Finding the pressure for a target density in GaCuCl4 (Cmmm)

The question is at which pressure the density of GaCuCl4 (Cmmm) reaches 4.138 g/cm³, within 0.020 g/cm³. Calculations with PBEsol in Quantum ESPRESSO answer it. Runs can be carried out at 0, 2, 4, 6 and 8 GPa and at no other settings.

The search starts at 0 GPa. The result is 3.719 g/cm³.

The last value was too low. It is known that pressure raises the density. We therefore try 2 GPa. With this setting the result is 3.941 g/cm³.

By a linear estimate, the target lies at about 3.8 GPa. We take the nearest available setting, 4 GPa. The result is 4.063 g/cm³.

The last two runs define a straight line. That line meets the target at about 5.2 GPa. The next run is at the nearest available setting, 6 GPa, and gives 4.180 g/cm³.

The search ends without a match. The target 4.138 g/cm³ falls between the results of the neighbouring settings 4 GPa and 6 GPa. Neither lies within the tolerance. The best of the two is 6 GPa, at 4.180 g/cm³. Interpolating linearly, the target would be reached near 5.3 GPa.